Search among point defects in crystals that contain zinc for a crystal with the wanted substitution energy

We are looking for a crystal with a substitution energy of −0.468 eV, give or take 0.100 eV, among 10 point defects in crystals that contain zinc. Each candidate is calculated in turn with r2SCAN, using the unnamed plane-wave code.

From earlier work, the change in volume per atom of each candidate is as follows.

\begin{tabular}{lrrr}
\hline
candidate & crystal structure & defect & change in volume (\%) \\
\hline
ZnHg2Te3 & C2 & In-doped, cell of 24 atoms & -0.51 \\
ZnO & wurtzite & P-doped, cell of 48 atoms & 1.09 \\
Zn4BeTe2Se3 & Imm2 & Li-doped, cell of 30 atoms & -0.27 \\
Zn2CdS3 & I-4m2 & As-doped, cell of 30 atoms & 0.86 \\
ZnTe & zinc blende & Rh-doped, cell of 32 atoms & -0.09 \\
ZnCu2SiTe4 & I-42m & S-doped, cell of 32 atoms & -2.27 \\
MgZn2Cd2S5 & R3m & Te-doped, cell of 40 atoms & 2.05 \\
Zn2Si2As3P & C2 & Te-doped, cell of 32 atoms & 2.65 \\
Zn4CdTe4Se & Imm2 & Ag-doped, cell of 50 atoms & -0.49 \\
Zn7TeSe2S4 & R3m & Ga-doped, cell of 42 atoms & 1.07 \\
\hline
\end{tabular}

Previous results suggest that, for point defects in crystals that contain zinc, the substitution energy is mostly higher where the change in volume per atom is larger. Candidates are picked with this in mind. First up is Te-doped MgZn2Cd2S5, which gives 1.731 eV. That is too high, so a crystal with a smaller change in volume per atom is next: In-doped ZnHg2Te3, whose change in volume per atom is −0.51 %. It gives 0.227 eV. Linear estimate from the last two results: a change in volume per atom of about −1.69 %. The closest remaining candidate is S-doped ZnCu2SiTe4, at −2.27 %, which gives −0.517 eV. That is the one. Three runs in all.